## The density of Si3Ge5Sn2 (Cm) as a function of biaxial strain in the (100) plane

The aim was to find the biaxial strain in the (100) plane at which the density of Si3Ge5Sn2 (Cm) came to 4.58 g/cm³, within 0.01 g/cm³. The runs used PBEsol in GPAW 26.7.0. Only a fixed set of settings was available for the simulations: -1.2, 0, +1.2 and +2.4 %.

Starting at 0 %, the calculation returned 4.74 g/cm³. The value so far was too high. Since stretching a crystal usually lowers its density, the next run used +2.4 %, which gave 4.58 g/cm³. The search stopped at +2.4 %, where the value of 4.58 g/cm³ met the target. It had taken two runs.